# Screening crystals that contain molybdenum for a wanted mean nearest-neighbour distance

We want to find, among 13 crystals that contain molybdenum, one with a mean nearest-neighbour distance of 2.325 Å (within 0.030 Å). Each candidate is calculated in turn using PBE in VASP 6.6.1.

For each candidate, the known mean atomic mass is given in the following table.

```
candidate,mean atomic mass (u)
Ca3HfMoO7 (I4mm),42
W4MoN5 (Cm),90
MnMoGe2 (P2_1),74
NbMo (Imma),94
Ti2V3Mo3 (Pmm2),67
AlMoN (P4/nmm),46
NiMo3 (Fm-3m),87
TaMo (CsCl type),138
K3Mo2Cl9 (P6_3/mmc),45
Co2Ru4WMo (P-6m2),100
VMoO5 (I4mm),32
Ru3Mo (P-6m2),100
HfMoPbO6 (F-43m),64
```

For crystals that contain molybdenum, earlier results show that those with a higher mean atomic mass mostly have a larger mean nearest-neighbour distance. That helps decide which candidate to try next. For the first calculation I took Ca3HfMoO7. The result is 2.115 Å. The value is below the target. A crystal with a higher mean atomic mass is needed, so I took Ti2V3Mo3 (mean atomic mass of 67 u), and it gives 2.617 Å. A straight line through the last two results puts the target at a mean atomic mass of about 52 u. Of the remaining candidates, AlMoN is closest, at 46 u, and it gives 2.318 Å. That is within tolerance, so this crystal is the answer to the search.